### Tuning the strain normal to the plane of Si3Ge4Sn3 (Cm) by changing the biaxial strain in the (100) plane

In this example we wanted to know at which biaxial strain in the (100) plane the strain normal to the plane of Si3Ge4Sn3 (Cm) reached 0.827 %, within 0.080 %. We answered this with PBE calculations in VASP 6.6.1. We restricted ourselves to -1.6, -0.8, +0.8 and +1.6 %, because no calculations could be carried out at any other setting.

The first run, at +1.6 %, gave −0.809 %. At this point the value was too low. We knew that a crystal that is stretched in a plane usually gets thinner across it, so we chose +0.8 % as the next setting, on the side that this pointed to. It gave −0.409 %. From the last two points, a straight line gave about −1.67 % for the target. The nearest available setting was −1.6 %. It gave 0.834 %. This result was within the tolerance. At −1.6 %, the value was 0.834 %, close enough to 0.827 %, after three runs.